For In2NiSn (P3m1), the pressure is sought at which the lattice parameter c equals 8.747 Å to within 0.010 Å. The calculations employ MACE-MPA-0 and were run in MACE. It should be noted that results can be obtained only at 0, 2, 4 and 8 GPa.

The initial run was made at 4 GPa and produced 8.689 Å.

Because pressure usually shortens the lattice parameters, a value that is too low indicates which side of the range to pursue. The run at 2 GPa was chosen on that basis and yields 8.752 Å.

The result is within the tolerance, so no further runs are required.

An interpolation between the runs indicates that a value of exactly 8.747 Å corresponds to roughly 2.16 GPa.